Which of 10 crystals that contain lithium has a minimum direct gap of 3.36 eV, to within 0.08 eV? The minimum direct gap is calculated with r2SCAN+rVV10 in VASP 6.6.1, one candidate at a time. The formation energy of every candidate is already known from earlier calculations. The values are these.

<table>
<tr><th>candidate</th><th>structure</th><th>formation energy (eV/atom)</th></tr>
<tr><td>LiAlTe2</td><td>P3m1</td><td>-0.698</td></tr>
<tr><td>LiInS2</td><td>R-3m</td><td>-1.155</td></tr>
<tr><td>Li2VSbO6</td><td>R-3</td><td>-2.184</td></tr>
<tr><td>LiAgCl2</td><td>R-3m</td><td>-1.364</td></tr>
<tr><td>LiInTe2</td><td>P3m1</td><td>-0.648</td></tr>
<tr><td>LiInO2</td><td>R-3m</td><td>-2.009</td></tr>
<tr><td>Li2NbSbO6</td><td>R-3</td><td>-2.343</td></tr>
<tr><td>LiNbO3</td><td>P4mm</td><td>-2.649</td></tr>
<tr><td>LiYS2</td><td>R-3m</td><td>-2.193</td></tr>
<tr><td>LiInSe2</td><td>R-3m</td><td>-0.991</td></tr>
</table>

For crystals that contain lithium, earlier results link a higher formation energy with a smaller minimum direct gap in most cases. That trend steers the choice of candidate.

1. The search starts with LiInSe2, whose minimum direct gap comes out at 1.49 eV.
2. Since the value is too low, Li2NbSbO6 is chosen for its lower formation energy of -2.343 eV/atom. Its result is 3.73 eV.
3. A straight line through the two latest results meets the target at a formation energy of about -2.120 eV/atom. Li2VSbO6 (-2.184 eV/atom) is the nearest still untried, and it gives 2.20 eV.
4. Joining the last two points with a straight line gives a formation energy near -2.305 eV/atom. LiYS2, with -2.193 eV/atom, is nearest among the rest and gives 3.35 eV.

Having found the crystal that meets the target, the search stops after four runs.